The question addressed here is which of 12 sheets that contain selenium has a minimum direct gap of 1.380 eV, within 0.050 eV. The minimum direct gap is calculated for one candidate at a time with PBE+D3(BJ) in VASP.

For each candidate the mean nearest-neighbour distance is known from prior calculations, as set out below.

```
candidate                       form  mean nearest-neighbour distance (Å)
WMoSe4                      3 layers                                2.532
ZrHf2Se3S3                  3 layers                                2.579
W4Se7S                  single layer                                2.494
Re3Te2Se2Br                 2 layers                                2.571
TiSeS                   single layer                                2.472
W5Se4S6                 single layer                                2.440
InBiTe2Se    turned 180°, Te over Se                                2.959
GaInSeS       turned 180°, S over Se                                2.507
Hf2Sn2Se5S3                 2 layers                                2.616
InSe            parallel, Se over Se                                2.661
ZrHfSe4                     2 layers                                2.672
Sb2TeSeS        parallel, Te over Se                                2.856
```

For sheets that contain selenium, the minimum direct gap has been found in most cases to decrease as the mean nearest-neighbour distance increases, which informs the selection of the next candidate.

The first calculation concerns W4Se7S and yields a minimum direct gap of 1.629 eV. Since the value exceeds the target, the search turns to a crystal with a larger mean nearest-neighbour distance, namely ZrHf2Se3S3 (2.579 Å). The result is 0.649 eV. A straight line through the last two results places the target at a mean nearest-neighbour distance of about 2.516 Å. Among the remaining candidates, GaInSeS comes nearest, with 2.507 Å, and gives 1.388 eV. This crystal is therefore the one sought, and the search concludes.